**Search over pressure for a target volume per atom in HfSnSe4 (P-3m1)**

The task is to find the pressure at which the volume per atom of HfSnSe4 (P-3m1) reaches 21.450 Å³, within 0.100 Å³, using LDA calculations in VASP. The available settings were limited to 0, 1.5, 3 and 6 GPa.

The first run, at 1.5 GPa, gives 23.122 Å³.

With the value too high, the choice of the next setting follows from the fact that pressure lowers the volume per atom. It is 6 GPa, with a result of 21.461 Å³. That result lies close enough to 21.450 Å³, so no further run is needed.